### Screening crystals that contain platinum for a given density

Using PET-MAD-S 1.6 in UPET, we calculate the density of 11 crystals that contain platinum one by one until a value of 11.221 g/cm³, within 0.300 g/cm³, is found. The candidates and their known mean atomic mass are as follows.

\begin{tabular}{lrr}
\hline
candidate & structure & mean atomic mass (u) \\
\hline
PtReTe2S2 & Imm2 & 116.77 \\
PdPt3Si2Ge2 & Pm & 111.64 \\
TiPtMo2 & P4\_2/mmc & 108.71 \\
PtRu3 & Imm2 & 124.57 \\
Al4CuPt & P4/mmm & 61.09 \\
Zn2In3CdPt2 & I4mm & 122.22 \\
Pt4Pb7Sb & R3 & 196.04 \\
ZnPtTeSe & P4/mmm & 116.76 \\
PdPtIr2Si4 & Pm & 99.78 \\
ZnAu5Pt6 & P-6m2 & 185.06 \\
LiIn2Pt & Heusler & 107.92 \\
\hline
\end{tabular}

Earlier results for crystals that contain platinum link a higher mean atomic mass to a higher density in most cases, and the candidates are chosen accordingly.

The calculation begins with PtReTe2S2 and yields 8.128 g/cm³. This is below the target, so a crystal with a higher mean atomic mass is next: PtRu3, with 124.57 u. It gives 14.853 g/cm³. To lower the result, we select Zn2In3CdPt2, with a lower mean atomic mass of 122.22 u. Its value is 11.164 g/cm³. It is the crystal that was looked for, and the search ends here.